Selecting a crystal by work function from a set of films that contain silicon

The task is to pick from 11 films that contain silicon the one whose work function comes within 0.020 eV of 4.653 eV. Calculations with PBEsol in GPAW are run for one candidate at a time. The mean nearest-neighbour distance of every candidate is already known from earlier calculations, and the values are collected in the following table.

| candidate | crystal structure | film | mean nearest-neighbour distance (Å) |
|---|---|---|---|
| W5Si5Ge3C2(100) | – | 8 Å, C at the surface | 2.3800 |
| MoSi2(110) | I4/mmm | 11.3 Å | 2.5473 |
| Ni2SiGe(010) | Pmn2_1 | 10.5 Å | 2.3061 |
| CoNiSiGe(010) | Pmc2_1 | 5.8 Å | 2.2468 |
| ZrPtSi2(010) | Pmc2_1 | 13.8 Å | 2.5363 |
| TiTaSi4(110) | F222 | 4.1 Å | 2.5067 |
| ZrBeSi(11-20) | P6_3/mmc | 3.7 Å | 2.3470 |
| HfTiSi2Ge2(100) | C2 | 8.7 Å | 2.5665 |
| Rh3Si2(0001) | P-3m1 | 10.1 Å | 2.3933 |
| Hf2Si3Ge(100) | C2 | 4.4 Å | 2.5077 |
| WSiC2(11-20) | P3m1 | 9.3 Å | 1.8967 |

Earlier results for films that contain silicon show that mean nearest-neighbour distance and work function mostly move in opposite directions, so that a larger mean nearest-neighbour distance tends to go with a smaller value of work function. We use this to guide the choice among the candidates.

The first candidate is MoSi2(110), and its work function comes out as 4.245 eV. This is too low, so we turn to a crystal with a smaller mean nearest-neighbour distance: W5Si5Ge3C2(100), whose mean nearest-neighbour distance is 2.3800 Å. It gives 4.778 eV. A linear estimate from the last two points places the target at a mean nearest-neighbour distance of roughly 2.4192 Å. We therefore take Rh3Si2(0001) (2.3933 Å), the nearest of those left, and obtain 4.644 eV. This crystal is therefore the one we were looking for.